The search concerned 13 crystals that contain chromium. A mean nearest-neighbour distance of 1.94 Å, with a tolerance of 0.03 Å, was to be found, and the candidates were calculated one at a time at the PBE level with the unnamed code.

Known values of the mean atomic mass for the candidates are listed as follows.

```
candidate	structure	mean atomic mass (u)
ZrTa2CrW2	C2/m	145.5
Zn2CrAl3S8	R-3m	37.2
Sc6Cr2CN	Fm-3m	40.0
Cr2MoN3	Immm	40.3
NbCrW2AsP	Pm	103.1
CrSb2	I4/mcm	98.5
Li2CrO3	Cc	19.0
HfTa2CrW2	C2/m	160.0
ZrHfCrN3	I4mm	60.6
Cr3Te4	C2/m	95.2
Cr3C2	Pnma	36.0
CrAlCdS4	Imma	45.7
CrReO6	P4/mmm	41.8
```

The selection is guided by earlier results for crystals that contain chromium, in which a higher mean atomic mass mostly went with a larger mean nearest-neighbour distance. Zn2CrAl3S8 was calculated first, yielding a mean nearest-neighbour distance of 2.37 Å. The value exceeds the target. Accordingly, Li2CrO3, whose mean atomic mass is lower at 19.0 u, was calculated next and yielded 1.95 Å. This crystal meets the tolerance and is recorded as the result of the search, which required two runs.